Screening crystals of four elements for a target minimum direct gap

Which of 9 crystals of four elements reaches a minimum direct gap of 1.055 eV, within 0.070 eV? RPBE calculations in GPAW 26.7.0 test one candidate at a time.

Earlier calculations already provide the volumes per atom of the candidates, shown here:

```
candidate  structure  volume per atom (Å³)
HfSi2GeO8       Cmm2                   9.9
K2TaNbO6      P4/mmm                  13.3
HfTiPb2O6       I4/m                  13.7
ZnCd2SeS2       P3m1                  26.1
LuYGaN3         Imm2                  13.1
Ba2TiSnO6      Fm-3m                  14.2
MgSnTeSe        P3m1                  35.8
Mg2TiSiO6         R3                  10.0
Al2InSbP2      I-4m2                  26.1
```

Among crystals of four elements, those whose volume per atom is larger have mostly shown a smaller minimum direct gap in earlier results. The search uses this as a guide.

First up is HfSi2GeO8, at 2.292 eV.

The result is too high. Next comes ZnCd2SeS2, whose volume per atom is larger (26.1 Å³). It gives 1.096 eV.

This crystal is the one the search was looking for.